Among 11 crystals that contain tantalum, the aim was to find one whose formation energy is -0.21 eV/atom, give or take 0.02 eV/atom. Each candidate was calculated in turn with PET-OMat-S, using UPET. The candidates' mean nearest-neighbour distances, from calculations done earlier, are set out in this table:

| candidate | mean nearest-neighbour distance (Å) |
|---|---|
| TiTaAl2Co4 (P4/mmm) | 2.5131 |
| Ti2TaW5 (I4/mmm) | 2.7672 |
| TaVC2 (I4_1/amd) | 2.1477 |
| TaNbMo2 (C2/m) | 2.7741 |
| Ti3TaC2 (P6_3/mmc) | 2.2604 |
| TaRu2W (Heusler) | 2.7244 |
| Ta3Al2Mo3C4 (P3m1) | 2.2626 |
| ScTaFe4 (P6_3mc) | 2.5544 |
| HfTa2CrN4 (P3m1) | 1.9887 |
| TaNbNi6 (P4/mmm) | 2.5942 |
| Ti2TaWN2 (P4mm) | 2.1905 |

Earlier results for crystals that contain tantalum show that those with a larger mean nearest-neighbour distance mostly have a higher formation energy, and I used that to guide the choice.

I started with TaNbMo2, which came out at -0.08 eV/atom. That is too high, so the next candidate had a smaller mean nearest-neighbour distance: TaNbNi6, at 2.5942 Å. It gave -0.17 eV/atom. Drawing a straight line through the two latest results gives about 2.5142 Å for the mean nearest-neighbour distance. TiTaAl2Co4, at 2.5131 Å, is the nearest of the remaining crystals, and its result was -0.46 eV/atom. A linear estimate from the last two points suggests a mean nearest-neighbour distance of roughly 2.5830 Å. The closest remaining candidate is ScTaFe4 at 2.5544 Å, which gave -0.21 eV/atom. So this is the crystal in question, and the search ended after four runs.